To find a linear thermal expansion coefficient at 300 K of 4.77 ×10⁻⁶/K within 0.05 ×10⁻⁶/K among 8 crystals of space group P-6m2 that contain nitrogen, the candidates are calculated one by one with PBEsol in VASP 6.6.1.

Earlier calculations provide the shear modulus for all candidates. These values are collected below.

| candidate | shear modulus (GPa) |
|---|---|
| VWN2 | 242 |
| Ta2VN3 | 253 |
| TiNbN2 | 188 |
| Ta2NbN3 | 248 |
| TiWN2 | 244 |
| Ta2MoN3 | 206 |
| ZrTiN2 | 150 |
| NbVN2 | 237 |

Within crystals of space group P-6m2 that contain nitrogen, earlier results link a higher shear modulus to a smaller value of linear thermal expansion coefficient at 300 K in most cases. The candidates are chosen accordingly. The calculation for TiWN2, taken first, yields 4.39 ×10⁻⁶/K. The result lies below the target. The search therefore moves to NbVN2, whose shear modulus is lower at 237 GPa, and obtains 4.55 ×10⁻⁶/K. This result is too low, so the next candidate has a lower shear modulus: Ta2MoN3, with 206 GPa. It gives 5.02 ×10⁻⁶/K. No untried candidate has a shear modulus between 206 GPa and 237 GPa, which is the range that the guiding rule and the results so far indicate for the wanted crystal. The search therefore stops at this point. Its closest result was the value of 4.55 ×10⁻⁶/K for NbVN2.